# Which of the crystals of four elements has the required Young's modulus

Target: a Young's modulus of 147.96 GPa, within 7.00 GPa. Candidates: 14 crystals of four elements. Method: PET-OMat-S in UPET 0.3.1, one crystal per run.

Previous calculations provide the mean nearest-neighbour distance for every candidate:

```
candidate    structure  mean nearest-neighbour distance (Å)
ZnHg2Te2S         P3m1                                 2.68
PdPt3Si2Ge2         Pm                                 2.47
MnFe2Co3Ni6       Pmm2                                 2.48
Ba2NaLiAs2       P-62m                                 3.11
CaMgScGe2         Cmmm                                 2.76
NbAg2BiO6          R-3                                 2.10
ZnHg5Se5S           Pm                                 2.61
YCd4BiO4        P4/mmm                                 2.36
Si3GeSn2C4        P3m1                                 2.03
Ba2Sr2TeSe3     P4/mmm                                 3.30
AlGaAu2O4         R-3m                                 2.02
BaHfAl2O6           R3                                 2.00
AlGa5As2P4          Cm                                 2.40
Ni4CuAgSn2      P4/mmm                                 2.61
```

Among crystals of four elements, a larger mean nearest-neighbour distance has mostly gone with a lower Young's modulus in earlier results, and this guides which candidate to try next.

First up is AlGa5As2P4, with a calculated Young's modulus of 112.25 GPa.

The result falls short, so we pick NbAg2BiO6, with a smaller mean nearest-neighbour distance of 2.10 Å. Its result is 144.62 GPa.

This crystal meets the target of 147.96 GPa within the tolerance, so it is the one we were looking for, found after two runs.